Which of 10 crystals of three elements has an elastic constant C33 of 355 GPa, within 8 GPa? The elastic constant C33 is calculated for one candidate at a time, with MACE-MPA-0 in MACE 0.3.16.

Earlier calculations give the volume per atom for every candidate. These values are listed here.

| candidate | structure | volume per atom (Å³) |
|---|---|---|
| FeCo6Pt7 | P4/mmm | 13.61 |
| In2Ni3Sn | P6/mmm | 17.48 |
| Fe12PdPt3 | I4/mmm | 13.06 |
| ZrCdO3 | R-3 | 13.88 |
| HfTiC2 | P4/nmm | 11.55 |
| Ru4SiGe | P-6m2 | 13.71 |
| Co3Ni4Cu3 | P4mm | 11.28 |
| Zn2SeO | P-4m2 | 17.10 |
| NiWSi2 | P4/mmm | 12.75 |
| Co2NiSi2 | P3m1 | 11.95 |

Guide for this search: among crystals of three elements, those with a larger volume per atom mostly have a lower elastic constant C33. This comes from earlier results.

1. Starting candidate: NiWSi2, with 332 GPa.
2. The value is too low, so the search moves to a smaller volume per atom. Co2NiSi2 has 11.95 Å³, and its result is 351 GPa.

This is the crystal the search was for. The search ends.